Problem: at which pressure does the volume per atom of Li4ZnCd3As4 (P-43m) reach 18.568 Å³, within 0.090 Å³? I answer this with MACE-MPA-0 calculations in MACE 0.3.16. Only the following settings can be computed: 0, 2, 4 and 6 GPa.

The first run, at 0 GPa, gives 20.366 Å³. With the value too high, I use the fact that pressure lowers the volume per atom and pick 2 GPa next. This gives 19.687 Å³. The straight line through the last two runs crosses the target at about 5.3 GPa. I therefore calculate at 6 GPa, the nearest setting, which yields 18.626 Å³. This is within the tolerance, so the search ends here after three runs.